The target is a volume per atom of 29.32 Å³, with a tolerance of 0.40 Å³, among 10 crystals that contain selenium. Each candidate is calculated separately with r2SCAN in the unnamed plane-wave code.

For each candidate the mean atomic mass is already available, as listed here.

```
candidate	structure	mean atomic mass (u)
Hg6TeSe3S2	P3m1	136.01
KLaHf2Se6	P4/mmm	100.88
HgPb2Te2Se	I4/mmm	158.19
ZnAlSeN	R3m	46.34
MgWSe4	P2/c	87.34
ZnCdSe2	P3m1	83.93
Cd2PbSe2S	P-3m1	103.67
GaSe	I4/mmm	74.35
KInSe2	R-3m	77.97
Mg6TeSe5	C2/m	55.69
```

Among crystals that contain selenium, a higher mean atomic mass has mostly gone with a larger volume per atom in earlier results, so the next candidate is chosen accordingly. The first candidate is ZnCdSe2, with a volume per atom of 25.70 Å³. The result is below the target, so I moved to a crystal with a higher mean atomic mass, namely Cd2PbSe2S at 103.67 u. It gives 24.01 Å³. This run on Cd2PbSe2S did not follow the expected trend, so the mean atomic mass is not the only thing that counts. The search continues. Since the value falls short, a candidate with a higher mean atomic mass comes next. That is Hg6TeSe3S2 (136.01 u), which gives 29.31 Å³. That result is within the tolerance of the target, so this is the crystal the search was after.